The search is among 11 crystals that contain lead. The target is a volume per atom of 33.244 Å³, within 1.000 Å³. Calculations are made singly, with r2SCAN in GPAW.

Known values of mean atomic mass are given for all candidates in the following table.

| candidate | structure | mean atomic mass (u) |
|---|---|---|
| SnPbBiSbCl2O4 | Amm2 | 79.2 |
| PbSe | zinc blende | 143.1 |
| KPb2 | cubic Laves | 151.2 |
| SrSn2PbO6 | Fm-3m | 62.8 |
| CaPbPBr | Pmm2 | 89.5 |
| GePb6C5 | P31m | 114.7 |
| Mg3PbSe4 | Pm-3m | 74.5 |
| BaSn2PbO6 | Amm2 | 67.8 |
| PbO2 | rutile | 79.7 |
| Pb2TeS | P4/nmm | 143.5 |
| ZnCu2PbS4 | Pmn2_1 | 66.0 |

Among crystals that contain lead, a higher mean atomic mass has mostly been found together with a larger volume per atom. The choice of candidates is guided by this.

1. First, PbO2 is calculated. The result is 14.015 Å³.
2. The result is too low. A higher mean atomic mass is therefore sought. KPb2 is chosen (151.2 u), and it gives 35.368 Å³.
3. From a straight line through the last two results, about 144.1 u is expected for the mean atomic mass. Pb2TeS is nearest among those left, with 143.5 u. It gives 30.817 Å³.

The search ends without a match. From the results so far and the search rule, the wanted crystal should have a mean atomic mass between 143.5 u and 151.2 u. No untried candidate falls in this range. The closest result was obtained for KPb2, at 35.368 Å³.